I looked for the pressure at which ZnHgSeS (P3m1) has a mean nearest-neighbour distance of 2.387 Å, allowing 0.001 Å either way, using PET-OMAD-S in UPET. Only the settings 0, 0.5, 1 and 1.5 GPa can be run, and no values in between.

A first run at 0 GPa gave a value of 2.404 Å.

It is known that pressure usually brings the atoms closer together. As the value was too high, the next run used 0.5 GPa, and the result was 2.398 Å.

The last two runs, joined by a straight line, suggest about 1.42 GPa. At 1.5 GPa, the nearest setting available, the result was 2.387 Å.

As this is within the tolerance, no further runs were needed. The search took three runs in total.